Searching crystals that contain indium for a target density

Task: among 10 crystals that contain indium, find one whose density is 6.077 g/cm³, within 0.100 g/cm³. Candidates are computed one after another. We use MACE-MPA-0 in MACE.

For every candidate, the mean atomic mass is already known. It is listed below.

\begin{tabular}{lr}
\hline
candidate & mean atomic mass (u) \\
\hline
YSc3AlInN6 (Pmm2) & 37.47 \\
MgHfIn2O6 (P-3m1) & 52.84 \\
TaInGe2O6 (Fm-3m) & 53.70 \\
InPbO3 (cubic perovskite) & 74.00 \\
InGaZnO4 (R3m) & 44.85 \\
TbInAs (P-6m2) & 116.22 \\
InCuO2 (R-3m) & 52.59 \\
Ga3InAs3P (Amm2) & 72.47 \\
InAgSn2 (P-6m2) & 115.03 \\
Al2InP3 (I-4m2) & 43.62 \\
\hline
\end{tabular}

Among crystals that contain indium, a higher mean atomic mass mostly goes with a higher density. Earlier results show this. We use it to pick the next candidate.

1. The first calculation is for MgHfIn2O6. It yields 6.750 g/cm³.
2. This is too high. So a crystal with a lower mean atomic mass comes next. That is Al2InP3, with a mean atomic mass of 43.62 u. It gives 3.215 g/cm³.
3. Draw a straight line through the last two points. It meets the target near a mean atomic mass of 51.08 u. InCuO2 is closest, at 52.59 u, and yields 6.063 g/cm³.

This crystal fits. The search is complete after three runs.